For BaTiO3 (cubic perovskite), the goal is a volume per atom of 12.99 Å³ within 0.06 Å³, and the isotropic strain that gives it is sought through PBEsol calculations in the unnamed plane-wave code. Only the settings 0, +0.6, +1.2, +1.8, +2.4 and +3 % were available for the runs.

Starting at +1.8 %, the calculation gives 13.20 Å³. The value so far is too high. Since a stretched lattice has more volume per atom, the next setting is 0 %, which gives 12.51 Å³. A straight line through the last two runs reaches the target at about +1.25 %. The nearest available setting is +1.2 %, which gives 12.97 Å³. Here the target of 12.99 Å³ is met within the tolerance, after three runs in total.